## Finding the strain along [100] under uniaxial stress at which SiGe7 (P-4m2) reaches a target mean nearest-neighbour distance

Goal: find the strain along [100] under uniaxial stress that gives SiGe7 (P-4m2) a mean nearest-neighbour distance of 2.4338 Å, to within 0.0006 Å. Method: LDA in VASP. The available settings are -1, 0, +1 and +2 %. No other values can be run.

Starting at 0 % gives 2.4285 Å. The current result is too low. We know that stretching a crystal usually moves its atoms apart. So we move to +1 %. The result there is 2.4312 Å. The last two runs define a straight line. It meets the target at roughly +2.0 %. At +2 %, the nearest setting, we get 2.4336 Å. Close enough. The search stops after three runs.